Goal: find the biaxial strain in the (001) plane that brings the density of Sc5InN6 (P2/m) to 4.969 g/cm³, give or take 0.009 g/cm³. Method: PBEsol, code: Quantum ESPRESSO. Calculations can be done at 0, +0.8, +1.6 and +2.4 %, and at no other setting.

Our first setting is 0 %. It gives 5.154 g/cm³. The current result is too high. It helps to recall that stretching a crystal usually lowers its density. Following that, we moved to +1.6 %, with a result of 5.031 g/cm³.

The linear estimate from the two latest results is about +2.41 %. At +2.4 %, the nearest available setting, the result is 4.973 g/cm³. That is close enough to 4.969 g/cm³ to count, so the search ends after three runs.

The table below collects every run mentioned so far, kept in the order it was carried out.

| strain (%) | density (g/cm³) |
|---|---|
| 0 | 5.154 |
| 1.6 | 5.031 |
| 2.4 | 4.973 |